**A search over crystals of two elements for a chosen maximum zone-centre phonon frequency without LO shift**

Here the question is which crystal among 10 crystals of two elements reaches a maximum zone-centre phonon frequency without LO shift of 576.36 cm⁻¹, within 20.00 cm⁻¹. We calculate the maximum zone-centre phonon frequency without LO shift candidate by candidate with PET-OMat-S+D3(BJ) in UPET 0.3.1. From earlier calculations we know the bulk modulus of each candidate, and these values are collected in the table that follows.

| candidate | bulk modulus (GPa) |
|---|---|
| TiC (zinc blende) | 165 |
| ZnO (zinc blende) | 135 |
| AlN (wurtzite) | 196 |
| SnSe2 (CdI2 type) | 36 |
| CdSe (zinc blende) | 50 |
| ZnS (zinc blende) | 76 |
| BaSe3 (P4/mbm) | 45 |
| HfSe2 (CdI2 type) | 40 |
| MgTe2 (Pa-3) | 45 |
| ZnSe (zinc blende) | 63 |

For crystals of two elements, earlier results suggest that a higher bulk modulus mostly goes with a higher maximum zone-centre phonon frequency without LO shift. This trend helps us decide which candidate to try next.

1. We start with AlN, whose maximum zone-centre phonon frequency without LO shift comes out as 721.50 cm⁻¹.
2. Too high. A crystal with a lower bulk modulus should bring us closer, so we try ZnO with 135 GPa, which gives 377.89 cm⁻¹.
3. From the last two results, a linear estimate gives a bulk modulus of roughly 170 GPa. Among the candidates left, TiC is nearest with 165 GPa. The result is 578.48 cm⁻¹.

That makes this crystal the one sought, and no further candidates need to be checked.